The pressure at which Al3B5N8 (Imm2) reaches a chosen minimum direct gap

Using rev-vdW-DF2 in Quantum ESPRESSO, we calculate the minimum direct gap of Al3B5N8 (Imm2) at several values of the pressure until it reaches 2.287 eV, within 0.008 eV. Calculations are available only at 0, 1.5, 3 and 4.5 GPa, so the answer has to be chosen from among these settings.

The search opens with a run at 0 GPa, which gives 2.374 eV.

We started at one end of the available settings, and the value there is too high. Only the settings on the opposite side can help, so the next run uses 3 GPa and yields 2.285 eV. This is within the tolerance, so the search ends here after two runs.